I wanted one of 12 crystals of space group P4/mmm that contain nickel with a mean nearest-neighbour distance of 2.509 Å, within 0.009 Å. The candidates were calculated one by one with PET-OMat-S in UPET 0.3.1. The mean atomic mass is already known for every candidate:

```
candidate   mean atomic mass (u)
Mn3Fe3Ni4                   56.7
NiIr3                      158.8
Al4NiPtRu2                  70.5
MgCoNi2C                    42.5
HfNiSi2                     73.3
Al4CoNi2Ag                  49.0
In4NiAg                    104.3
MnNi9Pt2                    81.1
FeNiPd2                     81.8
MnFeNi2                     57.0
Al2CoNi                     42.9
NbAl2Ni9                    56.3
```

Among crystals of space group P4/mmm that contain nickel, the earlier data show mean atomic mass and mean nearest-neighbour distance mostly rising together: a higher mean atomic mass usually means a larger mean nearest-neighbour distance. The choice of candidates follows that.

First up: Al4NiPtRu2, with a mean nearest-neighbour distance of 2.581 Å. That's above the target. Next is MnFeNi2, whose mean atomic mass is lower at 57.0 u, and it gives 2.513 Å. This one meets the target of 2.509 Å, so the search ends here after two runs.